A target minimum direct gap among crystals of space group I4/mcm

Among 10 crystals of space group I4/mcm, we look for one with a minimum direct gap of 4.6 eV within 0.2 eV, calculating the minimum direct gap with HSE06@PBE in GPAW for one candidate at a time. A relaxation with PBEsol provides the crystal structures used here. We start from the known mean atomic mass of the candidates, listed below.

| candidate | mean atomic mass (u) |
|---|---|
| ZnTl3Cl5 | 95 |
| CsPbBr3 | 116 |
| KAuF4 | 52 |
| NaGaTe2 | 87 |
| SrTaNO2 | 63 |
| AlTlF4 | 51 |
| Na3ZnCl5 | 35 |
| CaBe2N2 | 17 |
| NaInTe2 | 98 |
| NaAlTe2 | 76 |

Earlier results for crystals of space group I4/mcm show that those with a higher mean atomic mass mostly have a smaller minimum direct gap. This guides the choice of candidates.

Our first calculation, for AlTlF4, gives a minimum direct gap of 5.3 eV. We continue with SrTaNO2, whose mean atomic mass is higher at 63 u, because the last result is too high. This yields 2.2 eV. A straight line through the last two results puts the target at a mean atomic mass of about 54 u. Of the remaining candidates, KAuF4 comes closest, with 52 u, and gives 4.6 eV. The result matches the target within the tolerance, which identifies this crystal as the one sought.